We want the strain along [001] under uniaxial stress that brings the volume per atom of Al2Cu (I4/mcm) to 14.74 Å³, with a tolerance of 0.01 Å³. To find it, we run calculations with PBEsol in SIESTA at several settings. Only the settings -1.2, 0, +1.2 and +2.4 % are open to us, so we work with these.

Our first try is at 0 %, and it comes out at 14.58 Å³.

The value so far is too low. Since stretching a crystal usually gives it more volume, the next setting should be +2.4 %. It gives 14.74 Å³. This is within the tolerance, so the search ends here.